To find the biaxial strain in the (001) plane at which the minimum direct gap of AlAs (zinc blende) is 2.943 eV, within 0.008 eV, I ran a series of calculations with HSE06@PBE in GPAW. Before these calculations, the structures were relaxed with r2SCAN. The settings open to us are -3, -2, -1 and 0 %, and no other values can be run.

The first setting was 0 %, with a result of 2.795 eV. Because the run at the end of the range already gave too low a value, the remaining candidates all lay on one side of it. Of those, −1 % was next, and it gave 2.852 eV. A linear estimate from the last two runs gives roughly −2.6 %, and since −3 % is the nearest available setting, I ran that and obtained 2.948 eV. Since this lies within the tolerance, the search was complete after three runs.